# Screening crystals of space group P4mm for a target density

This study searches among 11 crystals of space group P4mm for one with a density of 5.54 g/cm³, to within 0.20 g/cm³, calculating candidates one by one with SevenNet-l3i5 in SevenNet 0.13.0.

The table below gives the known mean atomic mass of every candidate.

```
candidate,mean atomic mass (u)
MoTeO6,40
MnFeCo3Ni3,58
Ba2TiSnS6,63
Pd6Si5Ge,71
Fe2Co3Pt3,109
Cu8Sb3As,79
CaNb2PbO6,53
Sr2TiSnO6,44
LaCeTa2Se2,133
AlGaFePd,65
NaNbSb2O6,46
```

Among crystals of space group P4mm, a higher mean atomic mass has mostly gone together with a higher density in earlier results, and the search uses this as a guide.

The first calculation, for CaNb2PbO6, yields a density of 6.49 g/cm³.

The result lies above the target, so the next choice is Sr2TiSnO6, with a lower mean atomic mass of 44 u. This gives 5.50 g/cm³.

The result falls within the tolerance, so this crystal is the one sought, found after two runs.